For ZrN (rock salt), the share of N replaced by C is sought at which the lattice parameter a equals 3.2493 Å to within 0.0040 Å. The runs use PBE in VASP 6.6.1. Calculations can be done at 0, 33.3, 66.7 and 100 % and at no other setting.

At 33.3 %, the first run gives 3.2838 Å. With the value too high and the direction unknown after one run, the next run is at 66.7 %. It yields 3.3085 Å. The wrong direction was taken in the last step, so 0 %, on the other side, is tried next. It yields 3.2494 Å. This agrees with 3.2493 Å to within the tolerance, and the search is complete.